# Setting biaxial strain in the (0001) plane to reach a chosen density in GaAlN2 (P3m1)

At which biaxial strain in the (0001) plane does the density of GaAlN2 (P3m1) reach 4.78 g/cm³, within 0.02 g/cm³? This is determined here through optB88-vdW calculations in CP2K 2026.2. Only the settings -2.4, -1.2, 0, +1.2 and +2.4 % are accessible to the calculations.

Starting at 0 %, the value obtained is 4.60 g/cm³. At this stage the result is too low. It is known that stretching a crystal usually lowers its density. The search therefore moves to -1.2 %, where the value is 4.69 g/cm³. A straight line through the last two runs reaches the target at about -2.4 %. The nearest available setting, -2.4 %, gives 4.78 g/cm³. With 4.78 g/cm³ at -2.4 %, the requirement is satisfied. In all, three runs were made.